Among 11 crystals of space group Amm2, I want the one whose formation energy comes to −0.74 eV/atom within 0.03 eV/atom. The formation energy is calculated with PET-MAD-S 1.6+D3(BJ) in UPET 0.3.1, candidate by candidate. Table of volume per atom for the candidates, taken from earlier calculations:

```
candidate,volume per atom (Å³)
AlB3N4,7.0
GaB5P2N4,11.8
In4SbAs3,29.5
Al4SbP3,22.3
AlGa2BN4,9.6
Ga4SbP3,21.9
AlGaB2N4,8.1
In4SbP3,27.4
Ga4SbAs3,23.9
TiMoN2F4,14.5
GaInAs2,25.1
```

My choice follows earlier results for crystals of space group Amm2, in which a larger volume per atom mostly came with a higher formation energy. First candidate: AlGaB2N4. Its formation energy comes out as −0.96 eV/atom. Since the value is too low, I pick AlGa2BN4, whose volume per atom is larger at 9.6 Å³. Result: −0.89 eV/atom. That is below the target. I move to a larger volume per atom and take GaB5P2N4 (11.8 Å³), which gives −0.37 eV/atom. No match found. I made three runs in total. The data so far and the search rule suggest the crystal should have a volume per atom from 9.6 Å³ to 11.8 Å³, but every candidate left untried falls outside that range. The closest was AlGa2BN4 (−0.89 eV/atom).